### Picking out a crystal with the right electron affinity from films with (100) faces

Among 16 films with (100) faces, we look for one whose electron affinity comes to 3.011 eV, allowing 0.100 eV either way. We calculate the electron affinity with revPBE+D3(BJ) in CP2K, one crystal at a time. Before these calculations, the crystal structures had been relaxed with PBEsol. For each candidate, the band gap is already known from earlier calculations. The table that follows lists them.

```
candidate         crystal structure             film  band gap (eV)
AlInBAs3(100)                  Imm2            3.8 Å           0.61
Mg3H2Cl4(100)                I4/mmm            7.3 Å           4.50
Al2Ga2InAs5(100)              I-4m2            4.1 Å           1.45
MgHg2SeS2(100)                I-4m2            8.4 Å           1.15
ZnGeN2(100)                  Pna2_1            8.2 Å           1.16
K2HgO2(100)                  I4/mmm            7.8 Å           1.24
Ga2InN3(100)                 Cmc2_1            9.9 Å           1.35
MgSiO3(100)                    C2/m           20.7 Å           3.24
Ga2O3(100)                     C2/m           11.9 Å           2.33
Si2GeC(100)                  Pmn2_1            8.5 Å           0.36
AlIn2BN4(100)                   I-4           11.4 Å           0.37
AlIn2Cu3O6(100)                C2/m           21.1 Å           0.22
Al2O3(100)                     C2/m            5.7 Å           4.38
SiGeO4(100)                  Pmn2_1            7.0 Å           0.97
La2AlGaO6(100)                 I4/m           10.8 Å           3.41
SiSn(100)                      Imm2  6.3 Å, H-capped           1.46
```

Earlier results for films with (100) faces show that those with a larger band gap mostly have a smaller electron affinity. We can use this to guide our choice among the candidates. We start with AlInBAs3(100), whose electron affinity comes out as 3.829 eV. To bring the value down, a crystal with a larger band gap is needed. SiSn(100), with a band gap of 1.46 eV, gives 3.062 eV. Because this result is within the tolerance, this crystal is the one we were looking for.